Which of the crystals of space group I-4 has the wanted maximum zone-centre phonon frequency without LO shift

Goal: find, among 12 crystals of space group I-4, a crystal whose maximum zone-centre phonon frequency without LO shift is 678.1 cm⁻¹ within 20.0 cm⁻¹. Calculations use PBEsol in VASP 6.6.1, one candidate at a time. Earlier calculations already give the mean nearest-neighbour distance of every candidate, listed below.

| candidate | mean nearest-neighbour distance (Å) |
|---|---|
| Ga2HgTe4 | 2.66 |
| BeSeO4 | 1.63 |
| LiPbBO4 | 1.63 |
| BPS4 | 1.95 |
| Sc2CdSe4 | 2.57 |
| ZnAgPS4 | 2.16 |
| ScAl2GaN4 | 1.93 |
| In2AgAuS4 | 2.48 |
| In2CdS4 | 2.48 |
| GeSnSe4 | 2.40 |
| YV2InO8 | 1.82 |
| LiIn2AgTe4 | 2.75 |

Within crystals of space group I-4, earlier results mostly pair a larger mean nearest-neighbour distance with a lower maximum zone-centre phonon frequency without LO shift. The selection follows this.

Starting with LiIn2AgTe4, the result is 325.7 cm⁻¹.

The result lies below the target, so the search moves to a smaller mean nearest-neighbour distance. ZnAgPS4, at 2.16 Å, gives 526.1 cm⁻¹.

Below target, so the next pick is BPS4, whose mean nearest-neighbour distance, 1.95 Å, is smaller. Result: 673.2 cm⁻¹.

Close enough to 678.1 cm⁻¹. This crystal is the one, found after three runs.